We ask at which share of As replaced by P the mean nearest-neighbour distance of Sc3B5As8 (Pm) reaches 2.051 Å, within 0.002 Å, and answer with PBEsol calculations in the unnamed plane-wave code. Runs are available at 0, 12.5, 50, 87.5 and 100 % and at no other setting.

At 100 %, the first calculation yields 2.047 Å. With the first run at an end setting already too low, the search continues in the one direction left open. It tries 50 % and obtains 2.082 Å. The runs at 50 % and 100 % enclose the target. We choose 87.5 % in between and obtain 2.052 Å. The value is close enough to the target, so the search concludes after three runs. An interpolation between the runs places exactly 2.051 Å at about 90.0 %.